To find out at which share of W replaced by Ta the lattice parameter a of WN (WC type) equals 2.87 Å within 0.01 Å, a series of PBEsol runs was made in Quantum ESPRESSO. We only have calculations at 0, 33.3, 66.7 and 100 %, so those are the settings to choose from.

We start at 100 %, which gives 2.92 Å. An extreme setting was tried first. The value there is too high. Only one direction is left open. Setting 66.7 % is run next. It yields 2.90 Å. Right direction, too small a step. A run further along, at 33.3 %, comes out at 2.87 Å. That counts as a match for the target, and the search ends here after three runs.